# Finding the share of B replaced by Sn that gives BP (wurtzite) a chosen maximum gap near the Fermi level

At which share of B replaced by Sn does BP (wurtzite) reach a maximum gap near the Fermi level of 1.201 eV, within 0.010 eV? We answer this with r2SCAN calculations in VASP. Any run has to use one of 0, 2.78, 4.17 and 6.25 %.

The first run, at 4.17 %, gives 1.009 eV. The value is below the target. With only one point, the direction is unclear, so we try 0 % and get 1.204 eV. The target of 1.201 eV is thus met within the tolerance after two runs.